**A scan over the biaxial strain in the (010) plane to reach a wanted strain normal to the plane for MgZn5O6 (C222)**

For MgZn5O6 (C222), we look for the biaxial strain in the (010) plane at which the strain normal to the plane comes to 1.11 % within 0.20 %. All runs use r2SCAN and are done in VASP. Runs can be done at -1.6, -0.8, +0.8 and +1.6 %, but not at any setting in between or beyond.

Our starting point is -1.6 %, which gives 2.44 %. Physics helps here: a crystal that is stretched in a plane usually gets thinner across it. As the current value is too high, we move to +0.8 %. The result is -1.26 %. A straight line through the last two runs reaches the target at about -0.74 %. The nearest available setting is -0.8 %, which gives 1.21 %. That falls close enough to 1.11 %, and the search is done.